I look among 9 crystals of four elements for one with a band gap of 1.7 eV, to within 0.1 eV. Each candidate is calculated in turn with PBE in CP2K. Structure relaxation was done earlier, with PBEsol. The mean atomic mass of each candidate, known before the search:

```
candidate,mean atomic mass (u)
Ce2SnPbO6 (R3),70.2
Ti2Al3IrRu4 (P4mm),77.3
Y2ScGaN4 (R-3m),43.6
Ca3Nb2SnO9 (P-3m1),37.9
LaYSc2O6 (I-42m),41.4
LaTaGe2O8 (I-4m2),49.4
Zr3HfTi2N6 (P-3m1),52.7
Ta2CrWP4 (P3m1),90.2
MgAgAuSn (F-43m),112.0
```

For crystals of four elements, earlier results suggest that the band gap is mostly smaller where the mean atomic mass is higher. I pick candidates on that basis.

I begin with Ce2SnPbO6 and get 1.4 eV. Too low, so next a crystal with a lower mean atomic mass: Zr3HfTi2N6, at 52.7 u. It gives 0.0 eV. For Zr3HfTi2N6 the value went the wrong way despite its mean atomic mass, so the rule of thumb does not hold every time. The search continues. Since the value is too low, I pick Ca3Nb2SnO9, whose mean atomic mass is lower at 37.9 u. Result: 1.7 eV. That is the one. I stop here.